## A target density of states near the Fermi level among films with (11-20) faces that contain yttrium

The question is which of 11 films with (11-20) faces that contain yttrium reaches a density of states near the Fermi level of 1.5 states/eV per atom, to within 0.1 states/eV per atom. Each candidate is calculated in turn using PBEsol in GPAW.

Earlier calculations provide the mean nearest-neighbour distance of each candidate, as listed below.

| candidate | crystal structure | film | mean nearest-neighbour distance (Å) |
|---|---|---|---|
| Y5Sc2B14(11-20) | – | 12 Å, Sc at the surface | 2.046 |
| Lu2Y5B14(11-20) | – | 12 Å, Lu at the surface | 2.060 |
| YSi2(11-20) | P6/mmm | 4.1 Å | 2.618 |
| Ba3Y2Si10(11-20) | – | 10 Å, Y at the surface | 2.695 |
| LaY2(11-20) | P-6m2 | 3.6 Å | 3.393 |
| YSc(11-20) | WC type | 10.3 Å | 3.233 |
| Ca2Y2As2C(11-20) | P-6m2 | 6.2 Å | 2.553 |
| Y2SeC(11-20) | R-3m | 5.6 Å | 2.494 |
| Li3Y2(11-20) | – | 8 Å, Y at the surface | 3.039 |
| YB2(11-20) | P6/mmm | 11.5 Å | 2.059 |
| Y2In(11-20) | P6_3/mmc | 8.0 Å | 3.147 |

Among films with (11-20) faces that contain yttrium, a larger mean nearest-neighbour distance has mostly come with a higher density of states near the Fermi level in earlier results. The search used this to decide which candidate to try. For the first candidate, YSc(11-20), the result is 2.0 states/eV per atom. This is too high, so a crystal with a smaller mean nearest-neighbour distance is next: Li3Y2(11-20), whose mean nearest-neighbour distance is 3.039 Å. It gives 1.5 states/eV per atom. The search stopped here, since this crystal gives the required value within the tolerance.